For CoPtO2 (R-3m), the strain along [1-100] under uniaxial stress giving a Fermi velocity of 5.77 ×10⁵ m/s within 0.03 ×10⁵ m/s is sought through PBEsol calculations in the unnamed plane-wave code. Within this study, simulations are restricted to -3, -2, -1 and 0 %.

At -1 %, the initial calculation yields 6.12 ×10⁵ m/s. This is too high, and one run does not indicate the direction, so a second run at 0 % follows. It gives 6.28 ×10⁵ m/s.

From a straight line through the two latest results, the target lies near -3.2 %. We use -3 %, the closest setting, and obtain 5.77 ×10⁵ m/s. Agreement with the target of 5.77 ×10⁵ m/s is within the tolerance, which concludes the search after three runs.

In order of execution, the calculations discussed above are as follows.

| strain (%) | mean Fermi velocity (×10⁵ m/s) |
|---|---|
| -1 | 6.12 |
| 0 | 6.28 |
| -3 | 5.77 |